# Target minimum direct gap: a search through crystals of two elements

The question is which of 8 crystals of two elements has a minimum direct gap of 1.89 eV, within 0.10 eV. The minimum direct gap is calculated with DD-RSH-CAM in the unnamed plane-wave code, one candidate at a time. The geometries come from a prior relaxation with HSE06+D3.

The candidates and their known mean atomic masses are as follows.

| candidate | structure | mean atomic mass (u) |
|---|---|---|
| WS2 | R3m | 82.7 |
| Se2C | Pnma | 56.7 |
| Te2C | Pnma | 89.1 |
| InSe | P-6m2 | 96.9 |
| InSe | R3m | 96.9 |
| Se2C | rutile | 56.7 |
| CS2 | Pnma | 25.4 |
| MoSe2 | P6_3/mmc | 84.6 |

Earlier results for crystals of two elements show a trend. Those with a higher mean atomic mass mostly have a smaller minimum direct gap. This guides the choice of candidates.

The search starts with InSe (R3m). The calculated minimum direct gap is 1.50 eV.

Since the value is too low, MoSe2 follows. Its mean atomic mass of 84.6 u is lower. The calculation gives 1.91 eV.

Its value meets the target of 1.89 eV within the tolerance. The search stops with this crystal.